Goal for ZrVN2 (P3m1): find the biaxial strain in the (0001) plane at which its mean nearest-neighbour distance reaches 2.1628 Å, within 0.0020 Å. We calculate this with MACE-MPA-0 in MACE 0.3.16. The available settings are limited to -1, 0, +1 and +2 %, and the answer must be sought among these.

Run 1 at 0 % gives 2.1590 Å.

With the value too low and knowing that stretching a crystal usually moves its atoms apart, we step over to +1 %. That run gives 2.1683 Å.

Between 0 % and +1 %, which sit next to each other among the available settings, the result passes through 2.1628 Å, but neither run lands within the tolerance. We keep 0 % as the closest, at 2.1590 Å. Drawing a straight line between the two gives about +0.4 % for the target.